Target: a density of 8.299 g/cm³ for TiCo6Ge6 (P6/mmm), within 0.030 g/cm³. Setting varied: biaxial strain in the (0001) plane. Method: MACE-MPA-0 in MACE. Values are available at -4.5, -3, -1.5 and 0 %. Other settings have no entries.

Run 1 is at -4.5 %. The result is 8.684 g/cm³. The last value was too high. It is known that stretching a crystal usually lowers its density. The next run therefore uses -1.5 %, and the result is 8.312 g/cm³. This is close enough to 8.299 g/cm³. The search is complete.